### Effect of pressure on the change in volume per atom of Al6AsP5 (P-4m2)

To find the pressure that gives Al6AsP5 (P-4m2) a change in volume per atom of -3.40 % (within 0.20 %), we ran a series of PET-OMat-S calculations in UPET. Keep in mind that the calculations are available at 1, 2, 3 and 4 GPa and at no other settings.

At 4 GPa, the result is -4.47 %. Starting from an extreme setting, the first result was too low. Settings on that side are exhausted by definition, so we move inward to 2 GPa. The result there is -2.36 %.

A linear estimate from the last two runs puts the target near 3.0 GPa. We run at 3 GPa, the closest available setting, and get -3.44 %. That meets the target within the tolerance, which ends the search after three runs.